Among 9 crystals of space group Pnnm, the aim is a mean nearest-neighbour distance of 2.394 Å (tolerance 0.010 Å). Candidates are calculated one by one using PET-OMat-S in UPET 0.3.1. Known values of mean atomic mass for the candidates are as follows.

| candidate | mean atomic mass (u) |
|---|---|
| SiGe | 50.36 |
| RuAs2 | 83.64 |
| GaSe | 74.35 |
| OsAs2 | 113.36 |
| PtGe2 | 113.45 |
| WMoN2 | 76.95 |
| CoSe2 | 72.29 |
| RuSb2 | 114.86 |
| WP2O8 | 33.98 |

Earlier results for crystals of space group Pnnm show that a higher mean atomic mass mostly goes with a larger mean nearest-neighbour distance, which guides the choice of candidates. The first candidate is RuSb2, with a mean nearest-neighbour distance of 2.653 Å. To lower the result, the search moves to a lower mean atomic mass with RuAs2 (83.64 u), which gives 2.467 Å. A straight line through the last two results puts the target at a mean atomic mass of about 71.39 u. Of the remaining candidates, CoSe2 comes nearest (72.29 u) and gives 2.407 Å. The result exceeds the target. We turn to SiGe, whose mean atomic mass is lower at 50.36 u, and obtain 2.389 Å. This crystal meets the target of 2.394 Å within the tolerance, so the search stops here.